Adjustment of biaxial strain in the (11-20) plane to reach a specified Fermi velocity for Y (hcp)

The biaxial strain in the (11-20) plane at which the Fermi velocity of Y (hcp) reaches 2.54 ×10⁵ m/s, within 0.01 ×10⁵ m/s, is determined from PBEsol calculations performed with Quantum ESPRESSO 7.5. Only the settings -1.5, -0.75, 0, +0.75 and +1.5 % were accessible to the calculations.

The first run, at 0 %, gives 2.59 ×10⁵ m/s. As this value lies above the target and the direction of change is not yet known, a second run is performed at +1.5 %, giving 2.51 ×10⁵ m/s. Linear estimation based on the last two runs gives a setting of about +0.94 %. The run at +0.75 %, the closest available, results in 2.55 ×10⁵ m/s. With this value, the target of 2.54 ×10⁵ m/s is reached within the tolerance after three runs, and the search was stopped.